Target: a mean nearest-neighbour distance of 1.948 Å, within 0.040 Å. Candidates: 15 crystals of space group Cm. Method: WC in SIESTA 5.4.2, one candidate per run. The candidates and their known mean atomic masses:

| candidate | mean atomic mass (u) |
|---|---|
| Ta2O5 | 63.1 |
| Ga4N3F3 | 37.8 |
| MgCd5S6 | 64.9 |
| Mg4In8SbAs3 | 85.1 |
| Zn3CdTe4 | 102.4 |
| InAlSb2 | 96.3 |
| MgZn2Al3Sb3Te3 | 82.0 |
| Y2SiGeO7 | 35.5 |
| Al6SbAs4P | 51.2 |
| GaInAsP | 72.6 |
| Al5SbAs3P | 51.2 |
| Ge2Sb2Se5 | 87.1 |
| Mg3CdSe4 | 62.7 |
| La2SiGeO7 | 44.6 |
| Al3Ga3AsP5 | 43.3 |

In earlier results for crystals of space group Cm, those with a higher mean atomic mass mostly have a larger mean nearest-neighbour distance. The choice of candidate follows this trend. For Zn3CdTe4, the first candidate, the mean nearest-neighbour distance comes out as 2.669 Å. Above the target. Next is Mg3CdSe4, whose mean atomic mass is lower at 62.7 u, giving 2.600 Å. Since the result lies above the target, Y2SiGeO7 comes next, with a lower mean atomic mass of 35.5 u. Its value is 1.792 Å. The last two results, joined by a straight line, place the target at a mean atomic mass of about 40.8 u. Al3Ga3AsP5, at 43.3 u, is nearest and gives 2.380 Å. Drawing a straight line through the two latest points gives a mean atomic mass near 37.6 u, so Ga4N3F3 (37.8 u) is next. It gives 1.955 Å. With this result, the crystal sought is found after five runs.